## Finding the biaxial strain in the (001) plane that gives Mg3BN3 (P4/mmm) a chosen minimum direct gap

What biaxial strain in the (001) plane gives Mg3BN3 (P4/mmm) a minimum direct gap of 1.82 eV, within 0.02 eV? HSE06 calculations in VASP provide the answer. Before these calculations, all structures had been relaxed with r2SCAN. Calculations are available only at -3, -2, -1 and 0 %.

The search starts at 0 %, which gives 1.49 eV.

Too low at the end of the range: the first run leaves only one side to search. Running -1 % next gives 1.60 eV.

Through the last two results, a straight line meets the target at about -3.0 %, so the next run is at -3 %. It gives 1.81 eV.

That lies close enough to the target of 1.82 eV, and the search stops here.

The following table gives every run in the sequence in which it was carried out.

| strain (%) | minimum direct gap (eV) |
|---|---|
| 0 | 1.49 |
| -1 | 1.60 |
| -3 | 1.81 |